**Search over share of Ir replaced by Rh for the linear thermal expansion coefficient at 300 K of Ir (fcc)**

Search over share of Ir replaced by Rh for Ir (fcc). Target linear thermal expansion coefficient at 300 K: 7.64 ×10⁻⁶/K ± 0.08 ×10⁻⁶/K. Method PBEsol, program VASP. The grid of settings is fixed at 0, 25, 50, 75 and 100 %, so every run has to use one of these.

Run 1: 25 %, result 6.42 ×10⁻⁶/K. Too low, and the direction is not yet known. Second run at 50 %: 6.78 ×10⁻⁶/K.

The step went the right way but too little. At 75 % the result is 7.20 ×10⁻⁶/K. Continuing past the last setting, 100 % gives 7.69 ×10⁻⁶/K. This is within tolerance of the target, so the search ends.